We seek the share of S replaced by Se at which ZrS2 (CdI2 type) attains a lattice parameter a of 3.7540 Å, within 0.0060 Å, using HSE06+D3 calculations in VASP. Calculations are, however, available only at 0, 16.7, 50, 83.3 and 100 %, so the answer must be drawn from these settings alone.

A first calculation at 16.7 % produces 3.6773 Å. The value falls short of the target. Since one run alone does not reveal the direction of change, a further calculation is performed at 50 %, yielding 3.7144 Å. A linear estimate from the last two points places the target near 86 %, so the next run is at 83.3 %, the closest setting available. It gives 3.7521 Å. This agrees with the target of 3.7540 Å to within the tolerance, and the search ends after three runs.